The strain along [110] under uniaxial stress required for the static permittivity of CaO (rock salt) to reach 15.9, within a tolerance of 0.1, is located by a series of PBEsol runs in VASP 6.6.1. Only the settings -1.6, -0.8, 0, +0.8 and +1.6 % were accessible to the calculations.

The search is started at +0.8 %, where 15.6 is obtained. Being too low, this value is followed by a second run at -0.8 %, which is needed to determine the direction of change and gives 15.2. A straight line through the last two runs reaches the target at about +2.00 %. The nearest available setting, +1.6 %, gives 15.9. The target of 15.9 is thus met within the tolerance, and no further runs were required.

The following table gives all runs described above, in the sequence in which they were carried out.

```json
[
  {"strain (%)": 0.8, "static relative permittivity": 15.6},
  {"strain (%)": -0.8, "static relative permittivity": 15.2},
  {"strain (%)": 1.6, "static relative permittivity": 15.9}
]
```